**Locating a required transverse speed of sound among crystals that contain nickel**

Find, among 12 crystals that contain nickel, one with a transverse speed of sound of 1.979 km/s within 0.020 km/s. Each candidate is calculated in turn with MEAM in LAMMPS.

Start from volume per atom, known for each candidate from earlier calculations.

| candidate | volume per atom (Å³) |
|---|---|
| Ni4Pd (C2/m) | 11.83 |
| MnFe3Ni8 (C2/m) | 11.35 |
| Ni3Pt5 (Cmm2) | 13.62 |
| Mn2CoNi5 (Pmmm) | 11.28 |
| CoNi4 (I4/m) | 10.98 |
| Fe3CoNi8 (C2/m) | 11.24 |
| Co7Ni (Pmm2) | 11.04 |
| Fe2CoNi (P-6m2) | 11.44 |
| FeCo2Ni2 (I4/mmm) | 11.22 |
| FeCo2Ni2 (C2/m) | 11.22 |
| FeNi2 (I4/mmm) | 11.34 |
| Fe2CoNi5 (Pmmm) | 11.25 |

For crystals that contain nickel, earlier results show that those with a larger volume per atom mostly have a lower transverse speed of sound, so the choice follows volume per atom.

Candidate 1 is CoNi4, which gives 3.227 km/s. Since the value is too high, Ni3Pt5 follows, its volume per atom being larger at 13.62 Å³. It yields 1.971 km/s. Its value matches 1.979 km/s within the tolerance, so this is the crystal looked for.